We look for the shear strain between [110] and [001] at which AlP (zinc blende) has a mean nearest-neighbour distance of 2.365 Å, within 0.001 Å. All runs use PBEsol in GPAW 26.7.0. At present, runs can be done only at 0, +0.75, +1.5 and +2.25 %.

At +0.75 %, the first run gives 2.368 Å. The value is too high. With one run the direction is unknown, so we try 0 %, which gives 2.371 Å. A linear estimate from the last two runs puts the target near +1.50 %. We run at +1.5 %, the closest available setting, and get 2.365 Å. The target, 2.365 Å, is met within tolerance. Search complete.